We have been working through 11 crystals that contain manganese to find one with a formation energy of -0.53 eV/atom, within 0.05 eV/atom, by calculating the formation energy of each candidate in turn with PBEsol in the unnamed plane-wave code.

The mean nearest-neighbour distance of each candidate is known from earlier calculations and is listed in the table below.

\begin{tabular}{lr}
\hline
candidate & mean nearest-neighbour distance (Å) \\
\hline
MnNi2 (I4/mmm) & 2.43 \\
Ti3VMn4B4 (Amm2) & 2.15 \\
TiV3Mn4B4 (Amm2) & 2.14 \\
LiMnSO (P3m1) & 2.12 \\
YMnC (P4/nmm) & 2.22 \\
Mn8Cr (I4/mmm) & 2.38 \\
CaMnAsBr (Pmm2) & 2.68 \\
MnFe3Co4B4 (Amm2) & 2.10 \\
MnCoP (Pnma) & 2.23 \\
LiMn2O3 (C2/c) & 1.99 \\
MnCoGe2 (P6/mmm) & 2.42 \\
\hline
\end{tabular}

Among crystals that contain manganese, a larger mean nearest-neighbour distance has generally gone together with a higher formation energy in earlier results, so the search was steered accordingly. A first calculation, for Mn8Cr, yielded a formation energy of 0.07 eV/atom. This is too high, so we turned next to a crystal with a smaller mean nearest-neighbour distance, namely Ti3VMn4B4, whose mean nearest-neighbour distance is 2.15 Å. It gave -0.51 eV/atom. This is the crystal that was sought, so the search ended here after two runs.